## Finding the pressure that gives SnSbF (P-6m2) a set mean nearest-neighbour distance

Using LDA in SIESTA, we searched for the pressure giving a mean nearest-neighbour distance of 2.68 Å for SnSbF (P-6m2), to within 0.01 Å. The search was limited to the settings for which runs were possible, namely 0, 2, 4 and 8 GPa.

Starting at 0 GPa, we obtained 2.75 Å.

So far the value had been too high. As pressure usually brings the atoms closer together, the search continued at 4 GPa, where the result was 2.71 Å.

Following a straight line through the previous two runs to about 7.0 GPa, we ran at the nearest setting, 8 GPa, and obtained 2.68 Å.

This was within the tolerance, and the search ended after three runs.